### Finding the share of K replaced by Cs that gives KI (rock salt) a target maximum zone-centre vibration frequency

The target is a maximum zone-centre vibration frequency of 97 cm⁻¹ for KI (rock salt), with a tolerance of 2 cm⁻¹, and the setting to be varied is the share of K replaced by Cs. The calculations are done with PBEsol in VASP. Runs can be carried out only at 0, 25, 50, 75 and 100 %, so the answer has to be found among these settings.

Starting at 50 %, the calculation returns 83 cm⁻¹. With the value below the target and only one run available, it is not clear in which direction to proceed, so the setting is tried at 75 % as well. This gives 73 cm⁻¹. By a linear estimate from the two most recent runs, the target lies at about 15 %. The calculation at the nearest available setting, 25 %, gives 97 cm⁻¹. This result lies close enough to the target, so no further runs are needed.